Of 8 crystals of space group I-4, one is sought whose band gap comes to 2.890 eV, within 0.100 eV. Each candidate is calculated in turn with PBE+rVV10L in VASP 6.6.1. Structural relaxation preceded these calculations and used PBEsol.

The mean atomic mass of the candidates, known in advance, is listed below.

| candidate | mean atomic mass (u) |
|---|---|
| In2CuTe4 | 115 |
| ZnAg2SnS4 | 66 |
| InCuSn2P4 | 67 |
| Ca2TiGeN4 | 32 |
| Ca2TiGeAs4 | 63 |
| ZrSnS4 | 56 |
| LaYScAlO6 | 40 |
| ZrSnSe4 | 88 |

Earlier results for crystals of space group I-4 show that those with a higher mean atomic mass mostly have a smaller band gap. This guides the choice among the candidates. For the first candidate, ZrSnSe4, the band gap comes out as 0.859 eV. The value is too low. With a lower mean atomic mass of 56 u, ZrSnS4 is next and gives 1.412 eV. Too low, so the search moves to a lower mean atomic mass. The choice is Ca2TiGeN4, with 32 u, which gives 2.856 eV. This is the crystal that was looked for, and the search stops here.